A survey of crystals that contain titanium in pursuit of a target formation energy

Which of 12 crystals that contain titanium has a formation energy of -0.8972 eV/atom, within 0.0800 eV/atom? The formation energy is calculated with PBEsol in GPAW, one candidate at a time. Previous calculations have established the volume per atom of all the candidates, which are summarised in the table below.

```
candidate	volume per atom (Å³)
Ti3Al2W3C4 (P3m1)	12.03
Ti2SiPb (P-6m2)	19.19
TiZn2GeO6 (R3)	9.88
HfTiWC (P-6m2)	14.84
TiTa3 (R-3m)	17.39
Ti3Mo3Si5 (Cm)	16.81
Zr2HfTiSe8 (P-42m)	22.61
Ti2NiSi (I-4m2)	13.57
Sr2TiPbO6 (P4mm)	13.95
Ti2W (Cmmm)	15.88
TiTa3C4 (Pmmm)	10.74
HfTi3Si8 (Pmm2)	14.49
```

Previous results for crystals that contain titanium reveal that the volume per atom and the formation energy tend to rise together, those with a larger volume per atom mostly having a higher formation energy. This helps to narrow the search.

The search starts with TiZn2GeO6, which gives -2.0133 eV/atom.

With the value below the target, Ti2W is chosen for its larger volume per atom of 15.88 Å³. Its result is 0.0307 eV/atom.

The target should lie near a volume per atom of 13.16 Å³, by a straight line through the last two results. Ti2NiSi has 13.57 Å³, the nearest value left. The calculation gives -0.5305 eV/atom.

Linear estimation gives a volume per atom of about 12.06 Å³ for the target. Among the candidates left, Ti3Al2W3C4 lies nearest at 12.03 Å³, and its result is -0.5524 eV/atom.

The last result lies above the target, which points to a crystal with a smaller volume per atom. TiTa3C4, at 10.74 Å³, produces -0.7728 eV/atom.

The results gathered so far, read alongside the guiding rule, place the volume per atom of the sought crystal somewhere between 9.88 Å³ and 10.74 Å³. No untested candidate sits within those bounds, and so the search ends here. The closest value came from TiTa3C4, with -0.7728 eV/atom.